## Tuning the strain normal to the plane of Ti4C3 (R-3m) by biaxial strain in the (10-10) plane

This entry seeks the biaxial strain in the (10-10) plane at which Ti4C3 (R-3m) has a strain normal to the plane of 2.020 %. A deviation of 0.400 % is accepted. The runs use PET-OMAD-S in UPET. The permitted settings are -3, -1.5, +1.5 and +3 %. Runs at other settings are not possible.

Run one is at -3 %. It gives 3.617 %. The result up to now is too high. The relevant fact is that a crystal that is stretched in a plane usually gets thinner across it. This points toward +1.5 %. At +1.5 % the value is -1.970 %. The last two runs define a straight line. It meets the target at about -1.7 %. At -1.5 %, the nearest setting, the value is 1.808 %. The result matches the target of 2.020 % within the tolerance. The search stops after three runs.